# Screening crystals that contain germanium for a target band gap

The aim was to identify, among 12 crystals that contain germanium, a crystal whose band gap is 2.9 eV to within 0.1 eV, with each candidate calculated in turn by r2SCAN+rVV10 in VASP. Structural relaxation preceded these calculations and was done with r2SCAN+D3(BJ). For every candidate, the mean atomic mass was available beforehand and is given below.

| candidate | structure | mean atomic mass (u) |
|---|---|---|
| GeSeS | C2/m | 61 |
| Al2Ge4O11 | P-1 | 31 |
| In2Ge4O11 | P-1 | 41 |
| TaGe2Sb | P3m1 | 112 |
| Ga2Ge4O11 | P-1 | 36 |
| GeSnSe4 | P2/m | 85 |
| Si3GeS8 | I-42m | 34 |
| Si3GeO8 | I-42m | 24 |
| Ga2GeTe4 | R-3m | 103 |
| SiGeS4 | Pbcm | 38 |
| Al2GeTe4 | R-3m | 91 |
| GeSnBi4Te8 | Cm | 146 |

Among crystals that contain germanium, a higher mean atomic mass has mostly gone with a smaller band gap in earlier results, and the choice of candidates is guided by this. We began with Ga2Ge4O11, whose band gap comes out as 2.6 eV. The value lies below the target, and the next candidate, Al2Ge4O11, has a lower mean atomic mass of 31 u. It yields 2.9 eV. With this result, the search has found the crystal it was looking for, after two runs.